Question: at which biaxial strain in the (001) plane does the density of states near the Fermi level of Al2CoAg (P4/mmm) reach 0.306 states/eV per atom, within 0.004 states/eV per atom? Calculations with PBE in GPAW answer it. Before these calculations, the crystal structures had been relaxed with PBEsol. Runs are possible only at -3.6, -2.4, -1.2 and 0 %.

Starting at -3.6 % gives 0.391 states/eV per atom. Because the first run already sits at the end of the available range and its result is too high, the search continues on the one remaining side with -2.4 %, which yields 0.356 states/eV per atom. Drawing a straight line through the last two results puts the target near -0.7 %. The closest available setting is -1.2 %, which gives 0.325 states/eV per atom. A straight line through the last two runs reaches the target at about -0.5 %. The nearest available setting, 0 %, gives 0.309 states/eV per atom. The result is within tolerance, which ends the search after four runs.